**Finding the thickness of a film with (11-20) faces that gives InN (wurtzite) a set electron affinity**

Task: find the thickness of a film with (11-20) faces at which the electron affinity of InN (wurtzite) reaches 4.73 eV within 0.01 eV, using PBE calculations in SIESTA 5.4.2. Only the settings 3.6, 5.4, 7.2 and 9 Å are available for runs.

The first run, at 5.4 Å, gives 4.70 eV. Too low, and one run shows no direction, so a second run follows at 7.2 Å: 4.73 eV. This lies within the tolerance. Done after two runs.